Using rev-vdW-DF2 in VASP, we calculate the minimum direct gap of 10 crystals that contain chromium one by one until a value of 0.57 eV, within 0.04 eV, is found. The table below lists the formation energy of each candidate, as known from earlier calculations.

```
candidate,structure,formation energy (eV/atom)
CrWSe4,P-6m2,-0.5122
CrMoO6,P2_1/m,-1.8654
Cr3WO12,Pm,-1.7880
CrMo3O12,Pm,-1.9665
CrWS4,P-6m2,-0.8866
CrWO6,Amm2,-1.9464
CrWO6,P2_1/m,-1.9204
CrMoSe4,P-6m2,-0.5781
CrSe2,P6_3/mmc,-0.4878
CrHg2O4,C2/c,-1.2342
```

Earlier results for crystals that contain chromium show that those with a higher formation energy mostly have a smaller minimum direct gap. We use this to guide the choice among the candidates.

For CrWO6 (P2_1/m), the first candidate, the calculation yields 1.46 eV. The result lies above the target, and we therefore turn to a crystal with a higher formation energy: CrMoSe4, whose formation energy is −0.5781 eV/atom. It gives 0.59 eV. This crystal therefore meets the target of 0.57 eV within the tolerance, and the search ends after two runs.